**A search through crystals of 5 elements for a wanted band gap**

To find the crystal among 16 crystals of 5 elements whose band gap is 0.5 eV, within 0.1 eV, the candidates were calculated one by one with Quantum ESPRESSO at the PBEsol level. The formation energy of each candidate is already known from earlier calculations and is listed in the table below.

| candidate | structure | formation energy (eV/atom) |
|---|---|---|
| SrHfTiPbO6 | F-43m | -2.9236 |
| KCaZrBiO6 | F-43m | -2.1790 |
| Na4ZnCdFe2As4 | I-42m | -0.1958 |
| ZrHfSn2Pb4O12 | Amm2 | -2.0270 |
| K3NaTeSO8 | P3m1 | -1.6323 |
| BaLi2MgP2O8 | P-3 | -2.7171 |
| In2CuAgTe2Se2 | C2 | -0.2803 |
| BaNaCa5LiN2 | Amm2 | -0.4582 |
| Ca2MgHgI2N2 | Cmm2 | -0.7401 |
| Mg3ZnSiSnO8 | R3m | -2.3488 |
| CaLiMg3B3N6 | R-3m | -0.9530 |
| Sc6AlGa2InN10 | Amm2 | -1.3297 |
| BaSrTiSnO6 | Pmmm | -2.7660 |
| AlGaIn4Sb2As4 | P3m1 | -0.1781 |
| Ca2MgCd2HgO6 | Cm | -1.7955 |
| Al2Ga4SbAs3P2 | Cm | -0.3081 |

For crystals of 5 elements, earlier results indicate that a higher formation energy usually goes together with a smaller band gap. This helped in deciding which candidate to try.

1. Starting with SrHfTiPbO6, the band gap comes out as 2.6 eV.
2. This is too high, so the next candidate should have a higher formation energy: K3NaTeSO8, with a formation energy of -1.6323 eV/atom, which gives 2.6 eV.
3. Since the result is too high, I chose a crystal with a higher formation energy next, namely Al2Ga4SbAs3P2 (-0.3081 eV/atom), and it gives 0.4 eV.

That is within the tolerance, which identifies this crystal as the one being searched for.